This search looks for a crystal with a substitution energy of 1.891 eV, within 0.050 eV, among 10 iron-doped crystals that contain phosphorus. The substitution energy is calculated with MACE-MPA-0 in MACE, one candidate at a time. For each candidate, the change in volume per atom is already known from earlier calculations. The table shows these values.

```
candidate,crystal structure,defect,change in volume (%)
Al3In3As5P,P3m1,"Fe-doped, cell of 36 atoms",-0.32
GaBP2,P-4m2,"Fe-doped, cell of 32 atoms",-2.94
Al4SbP3,R3m,"Fe-doped, cell of 32 atoms",-0.43
AlGa4InP6,P3m1,"Fe-doped, cell of 36 atoms",-0.78
InP,zinc blende,"Fe-doped, cell of 32 atoms",-2.33
CdGeP2,I-42d,"Fe-doped, cell of 32 atoms",-2.60
Ga3AsP2,P3m1,"Fe-doped, cell of 24 atoms",-1.01
HgPt5P,P4/mmm,"Fe-doped, cell of 28 atoms",-0.34
AlGa2P3,P3m1,"Fe-doped, cell of 24 atoms",-1.19
MoP,WC type,"Fe-doped, cell of 36 atoms",-0.45
```

Earlier results cover iron-doped crystals that contain phosphorus. They show that a larger change in volume per atom mostly comes with a higher substitution energy. The workflow uses this to pick candidates.

The first calculation is for Fe-doped InP. The substitution energy is 1.139 eV.

This result is too low. The next candidate therefore has a larger change in volume per atom. It is Fe-doped AlGa2P3, with a change in volume per atom of -1.19 %. Its result is 1.380 eV.

Since the value is too low, the next crystal needs a larger change in volume per atom. Fe-doped Al3In3As5P has a change in volume per atom of -0.32 %. Its calculated value is 1.934 eV.

This crystal is the one that was looked for. The search ends here.